This search covers 11 point defects in crystals that contain germanium. The target maximum gap near the Fermi level is 4.2 eV, within 0.1 eV. Candidates are calculated one after the other with PBE in the unnamed code.

The distance to the site's neighbours of every candidate is known from earlier calculations:

| candidate | crystal structure | defect | mean distance to neighbours (Å) |
|---|---|---|---|
| Si2GeO6 | C2 | Ga-doped, cell of 36 atoms | 1.8358 |
| Si3Ge2 | C2/m | As-doped, cell of 40 atoms | 2.5029 |
| HfGe5N8 | Pm | O-doped, cell of 28 atoms | 1.9616 |
| Ge4Te3S | Cm | Br-doped, cell of 32 atoms | 2.9826 |
| Y2Ge2O7 | Fd-3m | Al-doped, cell of 44 atoms | 1.9408 |
| Zn2GeSnO6 | R3 | F-doped, cell of 40 atoms | 2.2671 |
| Si7Ge | P-43m | 25% Ga | 2.4032 |
| GeS | – | 25% Sb, sheet | 2.8795 |
| Si3Ge | P3m1 | 5.56% As | 2.4488 |
| In2SiGeO7 | Cm | Ga-doped, cell of 44 atoms | 2.0494 |
| Ge3PbTe2SeS | Pm | Br-doped, cell of 32 atoms | 3.1470 |

For point defects in crystals that contain germanium, earlier results link distance to the site's neighbours and maximum gap near the Fermi level. A larger distance to the site's neighbours mostly comes with a smaller maximum gap near the Fermi level. The choice below follows this.

1. The first candidate, Si3Ge with 5.56% As, gives 0.3 eV.
2. The result is too low. Next is a crystal with a smaller distance to the site's neighbours: Ga-doped Si2GeO6, with 1.8358 Å. It gives 4.2 eV.

This crystal meets the target. The search is complete.